**Reaching a set volume per atom in Co3PdPt2O6 (C2/m) by varying the pressure**

I looked for the pressure at which the volume per atom of Co3PdPt2O6 (C2/m) hits 9.747 Å³ (tolerance 0.040 Å³), using PET-OMat-S in UPET. Runs are only available at 0, 4, 8 and 16 GPa.

A first run at 8 GPa gives 10.075 Å³. So far the result is too high. Because pressure lowers the volume per atom, the setting moves to 16 GPa, which gives 9.745 Å³. That is close enough, so the search stops after two runs.